I looked for the strain along [100] under uniaxial stress that gives LiLaPbP2 (Pmmm) a mean nearest-neighbour distance of 2.735 Å, allowing 0.001 Å either way. The calculations use PBE in SIESTA. The available runs cover -0.75, 0, +0.75 and +1.5 % and nothing in between.

The run at 0 % comes out at 2.729 Å.

With the value too low, I used what is known from physics: stretching a crystal usually moves its atoms apart. That pointed me to +0.75 %, and the run gave 2.732 Å.

The linear estimate from the last two points is +1.50 %. I take +1.5 % as the nearest available setting. It gives 2.735 Å.

That is close enough, so no further runs were needed.